This section reports on a search for the strain along [11-20] under uniaxial stress at which SiGe (R-3m) attains a uniaxial stress of -3.007 GPa, with a tolerance of 0.300 GPa. All runs use PBE in GPAW 26.7.0. It should be noted that results can be obtained only at -2, -1, +1 and +2 %.

The initial run was made at -1 % and produced -1.414 GPa.

The value obtained so far is too high. Since more stretching needs more tensile stress, the next run was made at -2 %, which gives -2.902 GPa. The tolerance is met, and the search is accordingly closed.